**Finding the pressure that gives ReWO6 (P4/mmm) a chosen mean nearest-neighbour distance**

The goal here is to find the pressure at which ReWO6 (P4/mmm) has a mean nearest-neighbour distance of 1.8600 Å, within 0.0010 Å. We answer this with vdW-DF-cx, using SIESTA 5.4.2. You may choose only among 0, 2.5, 5, 7.5 and 10 GPa, since no other settings can be run.

The search begins with a run at 2.5 GPa, which gives 1.8757 Å. At this point the value is too high. It is known that pressure usually brings the atoms closer together, so the search moves to 7.5 GPa. The result there is 1.8647 Å.

A straight line through the last two runs reaches the target at about 9.6 GPa. The nearest available setting is 10 GPa, which gives 1.8596 Å. This is within the tolerance, so the search ends after three runs.